# Picking a crystal by its elastic constant C13 from crystals that contain platinum

Which of 12 crystals that contain platinum has an elastic constant C13 of 200 GPa, within 6 GPa? The elastic constant C13 is calculated with PBEsol in VASP, one candidate at a time.

The volume per atom of each candidate is known from earlier calculations:

```
candidate,volume per atom (Å³)
YCdPt (I4mm),20.4
SrPt2O6 (P-31m),14.0
PtTe (P4_2/mmc),26.1
Pt3Ru5 (P-6m2),14.0
Rb2PtGe2 (P-3m1),41.0
AuPt (P4/mmm),16.0
LaGa3Pt (I4mm),19.6
Pt2IN (P-4m2),18.3
NiPtRu2 (P4/mmm),13.1
Al4CuPt (P4/mmm),16.7
CdPt (WC type),16.8
Pt5Mo (P-62m),15.0
```

The volume per atom serves as a guide here, since earlier results for crystals that contain platinum show that a larger volume per atom mostly comes with a lower elastic constant C13.

We start with CdPt and obtain 138 GPa. The result is below the target. We move to a smaller volume per atom and take NiPtRu2 (13.1 Å³), which gives 240 GPa. A straight line through the last two results puts the target at a volume per atom of about 14.6 Å³. Nearest among the rest is Pt5Mo (15.0 Å³), which gives 224 GPa. The result is above the target. We move to a larger volume per atom and take Al4CuPt (16.7 Å³), which gives 94 GPa. Linear estimate: volume per atom ≈ 15.3 Å³. Closest remaining candidate: AuPt, at 16.0 Å³. Result: 203 GPa. It meets the target 200 GPa, and the search ends with this crystal.